We have 10 crystals of space group P-62m and want one with a band gap of 1.10 eV, give or take 0.10 eV. The band gap is obtained from rev-vdW-DF2 calculations in Quantum ESPRESSO, for one candidate after another.

We already have the mean nearest-neighbour distance for each candidate from previous calculations:

```
candidate     mean nearest-neighbour distance (Å)
AlBAs2                                       2.08
AlBP2                                        1.98
B6AsN5                                       1.51
AlB5N6                                       1.49
AlBN2                                        1.56
InB5N6                                       1.52
Ga5BN6                                       1.72
B6PN5                                        1.50
ScBN2                                        1.63
NbW2Mo3Se6S6                                 2.48
```

We choose with a rule drawn from earlier results for crystals of space group P-62m: a larger mean nearest-neighbour distance mostly means a smaller band gap.

1. For the first candidate, B6AsN5, the calculation gives 0.85 eV.
2. Too low. The next candidate, AlB5N6, has a smaller mean nearest-neighbour distance (1.49 Å) and gives 3.82 eV.
3. Too high. The next candidate, B6PN5, has a larger mean nearest-neighbour distance (1.50 Å) and gives 1.12 eV.

That matches 1.10 eV within the tolerance, so this crystal is the one sought, found after three runs.